An electron affinity of 3.92 eV, within 0.08 eV, is the target for a search among 10 films with (110) faces. The calculations use revTPSS in VASP, one candidate after another. Relaxation of the crystal structures was done first, with PBEsol. Earlier calculations give the band gap of each candidate:

| candidate | crystal structure | film | band gap (eV) |
|---|---|---|---|
| InAs(110) | – | 9 Å, As at the surface | 1.0 |
| BaSrTe2(110) | – | 10 Å, Sr at the surface | 1.7 |
| Hg5Te3Se2(110) | – | 12 Å, Se at the surface | 0.3 |
| In2SbAs(110) | – | 9 Å, Sb at the surface | 0.7 |
| Zn2SeS(110) | – | 8 Å, S at the surface | 2.2 |
| SiGeO4(110) | C222_1 | 10.0 Å | 4.0 |
| BaTe(110) | – | 10 Å, Ba at the surface | 1.6 |
| BaCdTe2(110) | – | 10 Å, Cd at the surface | 0.5 |
| In2TeS(110) | Pmn2_1 | 7.8 Å | 0.9 |
| ZnSe(110) | – | 10 Å, Se at the surface | 2.1 |

For films with (110) faces, earlier results link a larger band gap to a smaller electron affinity in most cases. The choice of the next candidate follows this trend.

The calculation for Hg5Te3Se2(110) comes first and yields 4.75 eV. To lower the result, a crystal with a larger band gap is taken: BaTe(110) (1.6 eV). Its result is 2.44 eV. By a linear estimate, the target lies at a band gap of about 0.8 eV. The next candidate is In2TeS(110), nearest at 0.9 eV, with a result of 4.58 eV. A linear estimate from the last two results points to a band gap of about 1.1 eV. The closest remaining candidate is InAs(110), at 1.0 eV, which gives 3.94 eV. This is the crystal that was looked for, and the search stops here.